For Ru (hcp), which biaxial strain in the (0001) plane brings the density to 12.505 g/cm³, within 0.020 g/cm³? Each trial is a PBEsol calculation in VASP 6.6.1. The available settings are -1, -0.5, 0, +0.5 and +1 %. There are no runs at any other setting.

Starting point: 0 %, which gives 12.607 g/cm³. Current value: too high. The physics says that stretching a crystal usually lowers its density, so the next setting is +0.5 %, and it yields 12.518 g/cm³. 12.518 g/cm³ at +0.5 %: on target. In total, two runs.